Finding the biaxial strain in its plane that gives Bi2Te2Se (single layer) the wanted electron affinity

The aim is to find the biaxial strain in its plane at which Bi2Te2Se (single layer) reaches an electron affinity of 4.80 eV, to within 0.02 eV. We use r2SCAN calculations, run in VASP. The settings we can compute are limited to -0.75, 0, +0.75 and +1.5 %.

At 0 %, the first run gives 4.55 eV. Too low so far. Since one run gives no direction, we add a run at +1.5 % and get 4.80 eV. This meets the target of 4.80 eV within the tolerance, so no further runs are needed.